A surface energy of 0.78 J/m² is wanted, within 0.07 J/m². The candidates are 14 films that contain iridium. Each is calculated in turn, with SevenNet-0 in SevenNet. Values of mean nearest-neighbour distance from earlier calculations are available for all candidates. They are shown here.

| candidate | crystal structure | film | mean nearest-neighbour distance (Å) |
|---|---|---|---|
| LaIrSi3(100) | I4mm | 4.3 Å | 2.555 |
| IrAs2(001) | P2_1/c | 5.7 Å | 2.418 |
| HfCoIrSi2(110) | Cmme | 4.8 Å | 2.359 |
| NiIrSi2(110) | Pmm2 | 6.7 Å | 2.371 |
| NiIr(110) | P4/mmm | 15.1 Å | 2.573 |
| IrO2(001) | rutile | 8.0 Å | 1.927 |
| IrRuO4(010) | Cmmm | 9.5 Å | 1.941 |
| PdIrSi2(100) | Pmn2_1 | 3.5 Å | 2.387 |
| TiIrO4(100) | I-4m2 | 7.7 Å | 1.913 |
| Al4CuIr(100) | I422 | 12.1 Å | 2.507 |
| CoIrSi2(001) | P2_1 | 13.9 Å | 2.349 |
| Au2PtIr(11-20) | P-6m2 | 6.9 Å | 2.663 |
| Na4IrO4(001) | I4/m | 9.5 Å | 2.099 |
| Co3Ir(110) | Cmc2_1 | 13.1 Å | 2.475 |

Earlier results for films that contain iridium show that those with a larger mean nearest-neighbour distance mostly have a higher surface energy. This is used to guide the choice.

A first calculation is made for LaIrSi3(100). It gives 1.04 J/m².

This is too high. So a crystal with a smaller mean nearest-neighbour distance is taken next: IrAs2(001), with 2.418 Å. It gives 0.83 J/m².

With this crystal, the search is complete after two runs.